## Strain along [100] under uniaxial stress and the uniaxial stress of ZrHfTi2Si4Ge4 (C2)

For ZrHfTi2Si4Ge4 (C2), the strain along [100] under uniaxial stress is sought that gives a uniaxial stress of -9.3 GPa to within 0.8 GPa. Each setting is evaluated with PBEsol in GPAW. Runs can be carried out at -2.4, -1.2, +1.2 and +2.4 %, and at no other settings.

The first run, at -1.2 %, gives -4.1 GPa. Given that more stretching needs more tensile stress, and that the present value is too high, the setting -2.4 % follows. Its result is -8.8 GPa. That value is acceptable, and the search is complete.